Identification of a crystal with a given effective hole mass among crystals that contain tin

The search concerned 12 crystals that contain tin. An effective hole mass of 1.442 mₑ, with a tolerance of 0.070 mₑ, was to be found, and the candidates were calculated one at a time at the LAK level with VASP.

For each candidate, the band gap was determined in earlier calculations. These values are listed in the following table.

| candidate | band gap (eV) |
|---|---|
| Ti2SnPbO6 (P4mm) | 1.3 |
| SnPbSb2Cl2O4 (Amm2) | 2.5 |
| CsSnBr3 (Pnma) | 2.9 |
| ZrTiSnPb3O9 (Cm) | 3.2 |
| HfSi2SnO8 (I-4m2) | 3.9 |
| SnC7 (P-43m) | 1.8 |
| HfSnO4 (R-3m) | 3.1 |
| Si4GeSn (P3m1) | 0.7 |
| Si5Sn (I-4m2) | 0.8 |
| KYSn2O6 (Amm2) | 2.5 |
| KSnP (P6_3mc) | 1.3 |
| SnPbBi2Cl2O4 (Amm2) | 2.1 |

For crystals that contain tin, it was found earlier that the effective hole mass is mostly larger where the band gap is larger. This trend is used in selecting candidates.

Si4GeSn was calculated first, yielding an effective hole mass of 0.190 mₑ.

Since the last result was too low, a candidate with a larger band gap was taken. For SnPbSb2Cl2O4 (2.5 eV), 1.417 mₑ was obtained.

The target of 1.442 mₑ is thus met within the tolerance, and the search is concluded after two runs.